I want to find, among 13 films with (100) faces, one with a density of states near the Fermi level of 0.709 states/eV per atom, within 0.030 states/eV per atom. I compute the candidates one after another with PBE in Quantum ESPRESSO. Known values of the mean nearest-neighbour distance, from earlier calculations, for each candidate:

```
candidate         crystal structure                     film  mean nearest-neighbour distance (Å)
PdSi(100)                      Pnma                    8.4 Å                                 2.43
Zr3Ti2N5(100)                  C2/m                   14.2 Å                                 2.13
TiMo(100)                      Cmmm                    9.5 Å                                 2.62
Sr2ZnNiP2F2(100)                  –   8 Å, Ni at the surface                                 2.33
TiSi(100)                      Cmmm                    7.3 Å                                 2.63
SrZnPdSi2(100)                I-4m2                    8.5 Å                                 2.60
LiSc2Ga2(100)                P4/mbm                    6.9 Å                                 2.71
Al4CuRh(100)                   I422                   12.1 Å                                 2.51
CoSbS(100)                   Pmn2_1                    9.1 Å                                 2.27
LaZn2InAs(100)               P4/nmm                    9.4 Å                                 2.76
La2AlPtSi2(100)                Imm2                    4.3 Å                                 2.65
Ti3CN2(100)                  P2_1/m                   10.5 Å                                 2.02
RuW2Mo2(100)                      –  13 Å, Ru at the surface                                 2.61
```

Among films with (100) faces, a larger mean nearest-neighbour distance has mostly gone with a higher density of states near the Fermi level in earlier results. I let this guide my choice.

The first candidate is LiSc2Ga2(100), which gives 1.213 states/eV per atom.

With the result above the target, I go to a smaller mean nearest-neighbour distance and calculate PdSi(100) (2.43 Å). It gives 0.374 states/eV per atom.

Drawing a straight line through the last two results gives a mean nearest-neighbour distance of about 2.54 Å for the target. Of those left, Al4CuRh(100) is closest, at 2.51 Å. The result is 0.442 states/eV per atom.

Since the result falls short of the target, I choose La2AlPtSi2(100), with a larger mean nearest-neighbour distance of 2.65 Å. It yields 0.885 states/eV per atom.

The linear estimate points to a mean nearest-neighbour distance of about 2.59 Å. I take SrZnPdSi2(100), whose mean nearest-neighbour distance of 2.60 Å is nearest among the remaining ones, and get 0.414 states/eV per atom.

From a straight line through the previous two points, I expect the target at a mean nearest-neighbour distance of roughly 2.63 Å. I calculate TiSi(100) (2.63 Å), the nearest one left, and obtain 0.724 states/eV per atom.

This is the crystal sought. The search is complete.